The aim is a density of 4.706 g/cm³ for CaSnSe2 (R-3m), within 0.007 g/cm³, and the setting to vary is the biaxial strain in the (11-20) plane. Each run is a PBE calculation in VASP 6.6.1. My calculations are limited to the following settings: 0, +0.75, +1.5 and +2.25 %.

At 0 % I obtain 4.753 g/cm³.

The current result is too high. I use the fact that stretching a crystal usually lowers its density, so +1.5 % is the natural next step. It gives 4.664 g/cm³.

Drawing a straight line through the last two results, I expect the target near +0.79 %. I take the closest available setting, +0.75 %, and get 4.708 g/cm³.

This is near enough to 4.706 g/cm³, and the search is finished.